The goal is a volume per atom of 15.834 Å³ for Al4W (Cm), give or take 0.008 Å³. The question is what strain along [001] under uniaxial stress gets there. We use PBEsol calculations in GPAW to find out. Runs were possible at a fixed set of settings only. These were -0.5, 0, +0.5 and +1 %.

The search begins at 0 %, with a result of 15.887 Å³.

The current value is too high. Here the physics helps, since stretching a crystal usually gives it more volume. The next setting is therefore -0.5 %. It gives 15.837 Å³.

This is close enough to the target of 15.834 Å³. The search stops after two runs.